Of 11 crystals of three elements, the aim was to identify one with a formation energy of -0.594 eV/atom, to within 0.070 eV/atom. The formation energy was obtained with PBEsol in VASP, candidate by candidate. Before the search, the mean nearest-neighbour distance of every candidate was available from earlier work, and these values were tabulated as follows.

```
candidate         structure  mean nearest-neighbour distance (Å)
GaAlSb2                R-3m                                2.844
InAg7O4                R-3m                                2.086
SrGa2Au3             P6/mmm                                2.766
YAl2Ru3              P6/mmm                                2.612
NdIrO3     cubic perovskite                                2.139
PtMoSi                 I4mm                                2.548
Ga2SeS2                Imm2                                2.322
GaInO3             P6_3/mmc                                1.992
Mn2CdO4              I4_1/a                                1.949
Au3Pd4Sn2             P-3m1                                2.670
CsAu3S2               P-3m1                                2.551
```

Among crystals of three elements, earlier results had shown that a larger mean nearest-neighbour distance was mostly accompanied by a higher formation energy. I used this to choose the next candidate. The calculation for GaAlSb2, the first candidate, gave 0.027 eV/atom. This was too high, so a crystal with a smaller mean nearest-neighbour distance was tried next: CsAu3S2, with a mean nearest-neighbour distance of 2.551 Å. It gave -0.458 eV/atom. A straight line through the last two results gave about 2.469 Å for the mean nearest-neighbour distance at the target. The candidate left closest to this was PtMoSi, at 2.548 Å, and it gave -0.290 eV/atom. For PtMoSi the result went the wrong way, which showed that the mean nearest-neighbour distance alone did not determine the outcome. The search was nevertheless continued. To bring the value down, the search moved to a smaller mean nearest-neighbour distance: NdIrO3, with 2.139 Å, gave -1.681 eV/atom. This was too low, so a crystal with a larger mean nearest-neighbour distance was tried next: Ga2SeS2, with a mean nearest-neighbour distance of 2.322 Å. It gave -0.630 eV/atom. This crystal met the target within the tolerance, which concluded the search after five runs.